Finding a crystal with a set maximum zone-centre phonon frequency without LO shift among crystals of space group P3m1

The task is to find which of 14 crystals of space group P3m1 has a maximum zone-centre phonon frequency without LO shift of 880.07 cm⁻¹, within 20.00 cm⁻¹. The maximum zone-centre phonon frequency without LO shift is calculated for one candidate at a time, with PBE+D4 in CP2K 2026.2.

The following table gives the mean atomic mass of each candidate, known beforehand.

\begin{tabular}{lr}
\hline
candidate & mean atomic mass (u) \\
\hline
AlIn2Sb2P & 88.52 \\
AlBSbAs & 58.62 \\
AlIn2AsN2 & 59.93 \\
Al2SbAs & 62.66 \\
In2SbAs & 106.58 \\
Cd2PCl & 72.81 \\
ZnCdSeS & 72.21 \\
GaBPN & 31.38 \\
AlBBiAs & 80.42 \\
In3SbP2 & 88.03 \\
Al2AsP & 39.96 \\
Hg2PCl & 116.90 \\
AlGa2As3 & 65.20 \\
AlIn2Sb2N & 85.69 \\
\hline
\end{tabular}

Within crystals of space group P3m1, the maximum zone-centre phonon frequency without LO shift is mostly lower where the mean atomic mass is higher. This rule from earlier results directs the search.

1. The search starts with Al2AsP. The result is 423.24 cm⁻¹.
2. This is below the target. The next crystal is GaBPN, whose mean atomic mass of 31.38 u is lower. It gives 879.04 cm⁻¹.

This is within the tolerance. This crystal is the one sought.